# Adjustment of pressure to obtain a prescribed lattice parameter b for Si2GeO6 (C222)

The pressure at which the lattice parameter b of Si2GeO6 (C222) equals 8.99 Å within 0.01 Å is sought. Calculations are carried out with rigid-ion Morse in LAMMPS 22 Jul 2025. Only the settings 0, 2, 4, 6 and 8 GPa are available for runs.

The first run is made at 2 GPa and gives 9.09 Å.

The next setting is 4 GPa, since the value so far is too high and pressure usually shortens the lattice parameters. The run with 4 GPa returns 9.04 Å.

The last two runs are joined by a straight line, which meets the target at roughly 6.0 GPa. A run at 6 GPa, the nearest available setting, yields 8.98 Å.

This is within the tolerance around the target of 8.99 Å, and the search is ended after three runs.